Which of the films that contain oxygen has the wanted ionisation energy

I am looking for a crystal among 11 films that contain oxygen whose ionisation energy is 8.05 eV, within 0.10 eV. Each candidate is calculated in turn with r2SCAN+rVV10 in the unnamed plane-wave code. These calculations start from structures relaxed earlier with PBEsol.

Earlier calculations already give the band gap for every candidate. These values are collected in the following table.

| candidate | crystal structure | film | band gap (eV) |
|---|---|---|---|
| Zr3S2O4(100) | – | 8 Å, S at the surface | 1.67 |
| Mg4ZnO5(100) | C2/m | 8.6 Å | 0.44 |
| TiVO4(100) | P-42_1m | 9.1 Å | 0.32 |
| CaFeSO(11-20) | P6_3mc | 7.5 Å | 0.59 |
| TaCrO4(100) | Pmn2_1 | 9.1 Å | 1.00 |
| La2ScInO6(010) | P2_1/c | 8.8 Å | 3.23 |
| La3YO6(11-20) | P3m1 | 3.8 Å | 3.17 |
| HfO2(100) | Pca2_1 | 10.5 Å | 4.60 |
| Mg2As2O7(110) | C2/m | 5.1 Å | 4.07 |
| AlIn2Cu3O6(100) | C2/m | 10.1 Å | 0.57 |
| ZrO2(100) | – | 8 Å, O at the surface | 4.04 |

Earlier results for films that contain oxygen show that those with a larger band gap mostly have a higher ionisation energy. This guides the choice of the next candidate.

Starting with Mg4ZnO5(100), the ionisation energy is 4.47 eV. Below target. The next choice is Mg2As2O7(110), with a larger band gap of 4.07 eV, giving 8.05 eV. This is the crystal that was looked for, so the search ends here.